**CdGeP2 (I-42d): setting the volume per atom by biaxial strain in the (001) plane**

Target: a volume per atom of 22.671 Å³ for CdGeP2 (I-42d), within 0.020 Å³. The setting varied is biaxial strain in the (001) plane, and each run uses PBEsol in CP2K. Calculations are restricted to -1, -0.5, 0, +0.5 and +1 %, with no values in between.

First run: 22.753 Å³ at +0.5 %. Current value: too high. As stretching a crystal usually gives it more volume, the search turns to 0 %, which returns 22.659 Å³. This is within the tolerance, so the search ends. An exact value of 22.671 Å³ would lie at roughly +0.064 %, interpolated between runs.